Among 13 crystals of four elements, I looked for one with a band gap on the k-point mesh of 1.46 eV, within 0.10 eV, calculating the band gap on the k-point mesh with PBE+U in VASP for one candidate at a time. Zero stands for any gap under 0.1 eV. The following table gives the formation energy of the candidates, taken from earlier calculations.

```
candidate    structure  formation energy (eV/atom)
MnCoCuF6         P-31c                       -2.36
V3Fe2PbO8         Ama2                       -1.92
Ba5Nb2V2O15      P-3m1                       -3.10
KSrCoO3           Cmce                       -2.08
CrCd2P2O9           Cc                       -2.19
EuZn4Be4Al4       C2/m                        0.09
NaEu2AlP3         C2/m                       -0.92
Mg3Cr8NiO16         Cm                       -2.49
CsFeNiF5          Imma                       -2.58
Ca4Cr6MoO16       Fmm2                       -2.38
YCo3B4O12          R32                       -2.37
Rb2Li3CoO4        Ibam                       -1.79
Sr2VWO6          Fm-3m                       -2.81
```

To choose the next candidate, I relied on earlier results for crystals of four elements: those with a higher formation energy mostly show a smaller band gap on the k-point mesh.

The first candidate was V3Fe2PbO8, for which the band gap on the k-point mesh came out as 1.66 eV. As the value was too high, I moved to Rb2Li3CoO4, whose formation energy of -1.79 eV/atom is higher. It gave 1.53 eV. The search can stop here, as this crystal matches the target value, 1.46 eV.